Task: among 9 crystals that contain chlorine, find one whose minimum direct gap is 1.868 eV, within 0.200 eV. The minimum direct gap comes from HSEsol calculations in the unnamed code, done one at a time. The structures were relaxed with a different method, PBEsol, before these calculations. The mean atomic mass is already known for every candidate:

```
candidate,structure,mean atomic mass (u)
In2AuCl3,P-3m1,88.83
NaLi2Sc3N3Cl3,Cm,26.68
Li2AuCl3,P-3m1,52.87
Ag5PS4Cl2,Amm2,64.12
Ag5S4NCl2,Amm2,62.71
KNa2Cl3,Immm,31.90
K2BrClO6,R3m,28.95
Na2Ag3Cl5,C2/m,54.68
Cs2SnCl6,Fm-3m,66.36
```

In crystals that contain chlorine, as earlier results show, the minimum direct gap mostly falls as the mean atomic mass rises: a higher mean atomic mass goes with a smaller minimum direct gap. This guides the search. First comes KNa2Cl3, with a minimum direct gap of 6.279 eV. That is too high, so the next candidate has a higher mean atomic mass: In2AuCl3, with 88.83 u. It gives 1.847 eV. This crystal meets the target, which ends the search after two runs.